# Finding a crystal with a chosen longitudinal speed of sound among crystals of two elements

The question here is which of 17 crystals of two elements has a longitudinal speed of sound of 3.149 km/s, within 0.300 km/s. The longitudinal speed of sound is calculated one candidate at a time with rVV10 in the unnamed plane-wave code.

Each candidate's mean atomic mass, which is known beforehand, is given below.

| candidate | mean atomic mass (u) |
|---|---|
| VTe2 (Pa-3) | 102.0 |
| GeSe (NiAs type) | 75.8 |
| GeS (R3m) | 52.3 |
| Nb2O5 (C2/m) | 38.0 |
| Ta2O5 (C2/m) | 63.1 |
| MgAu (CsCl type) | 110.6 |
| MoSe2 (Pa-3) | 84.6 |
| TiN (rock salt) | 30.9 |
| PdS2 (Pbca) | 56.8 |
| GeTe (R3m) | 100.1 |
| YCu (CsCl type) | 76.2 |
| PdSe2 (Pa-3) | 88.1 |
| ZrTe2 (Pa-3) | 115.5 |
| GeSe (R3m) | 75.8 |
| BN (wurtzite) | 12.4 |
| V2O5 (P-1) | 26.0 |
| ZrSe2 (Pca2_1) | 83.1 |

Since earlier results for crystals of two elements show that a higher mean atomic mass mostly goes with a lower longitudinal speed of sound, the mean atomic mass serves as a guide in this search.

For ZrSe2, the first crystal calculated, the result is 4.449 km/s. This is too high, so a crystal with a higher mean atomic mass is next: GeTe, whose mean atomic mass is 100.1 u. It gives 3.301 km/s. This is the crystal that was looked for, so the search ends here.